## Search for the pressure that gives Si11Sn (C222) a target lattice parameter a

The question is at which pressure the lattice parameter a of Si11Sn (C222) reaches 2.65 Å, within 0.01 Å. Calculations with r2SCAN in VASP 6.6.1 answer it. The set of accessible settings is limited to 0, 3, 6 and 12 GPa.

The search starts at 0 GPa. The result is 2.72 Å. The current value is too high. It is known that pressure usually shortens the lattice parameters. The next setting is chosen on that basis. The run uses 3 GPa. It gives 2.68 Å. The last two results define a straight line. It meets the target near 5.3 GPa. The next run is at 6 GPa, the nearest available setting, and gives 2.65 Å. The target of 2.65 Å is met within the tolerance. The search stops here.

The following table gives every run described so far. The rows follow the order in which the runs were made.

| pressure (GPa) | a (Å) |
|---|---|
| 0 | 2.72 |
| 3 | 2.68 |
| 6 | 2.65 |